Finding the pressure that gives Ga2Pt (antifluorite) a desired mean nearest-neighbour distance

At which pressure does the mean nearest-neighbour distance of Ga2Pt (antifluorite) come to 2.536 Å, within 0.002 Å? We settle this by calculations with PBEsol in CP2K. Calculations are available only at the following settings: 0, 2, 4 and 6 GPa.

The search opens with a run at 0 GPa, which gives 2.570 Å. The value so far is too high. Since pressure usually brings the atoms closer together, the next setting to try is 2 GPa, which gives 2.558 Å. A straight line through the last two runs reaches the target at about 5.7 GPa. The nearest available setting is 6 GPa, which gives 2.536 Å. That is close enough to the target of 2.536 Å, and the search stops.